Using PBEsol in VASP, the biaxial strain in the (001) plane was adjusted from run to run to bring the strain normal to the plane of InCuW2O8 (C2/c) to -0.40 %, within 0.08 %. The available settings are limited to -1, -0.5, +0.5 and +1 %.

Starting at -1 %, the value obtained is 0.81 %.

The current value is too high, and a crystal that is stretched in a plane usually gets thinner across it. The search therefore continued with -0.5 %, which produced 0.38 %.

Drawing a straight line through the last two results puts the target near +0.41 %. At +0.5 %, the nearest setting available, the value is -0.41 %.

This is within the tolerance of the target, so the search ends here.